We have 12 crystals of three elements. We want one whose bulk modulus is 37 GPa, give or take 6 GPa. Candidates are calculated one by one with LAK in VASP.

We start from known values. Earlier calculations give the mean nearest-neighbour distance listed here for each candidate.

| candidate | structure | mean nearest-neighbour distance (Å) |
|---|---|---|
| HfPtSi | half-Heusler | 2.64 |
| SrHfO3 | cubic perovskite | 2.23 |
| Al4As3P | P-43m | 2.43 |
| Li4I3Br | Pm-3m | 2.99 |
| Sc3InN4 | Pm-3m | 2.29 |
| Li2IBr | P4/mmm | 2.90 |
| SrTiO3 | cubic perovskite | 2.13 |
| BaSnO3 | cubic perovskite | 2.26 |
| Ba4TeSe3 | Pm-3m | 3.42 |
| SrPbO3 | cubic perovskite | 2.32 |
| BeTeO4 | I-4 | 1.66 |
| Ca2TeSe | P4/mmm | 3.11 |

Among crystals of three elements, a larger mean nearest-neighbour distance mostly goes with a lower bulk modulus. We use this to choose the next candidate.

Our first choice is HfPtSi. The calculation gives 168 GPa. This is above the target. Next comes Ba4TeSe3, whose mean nearest-neighbour distance is larger: 3.42 Å. It gives 37 GPa. That is the crystal we wanted. It took two runs.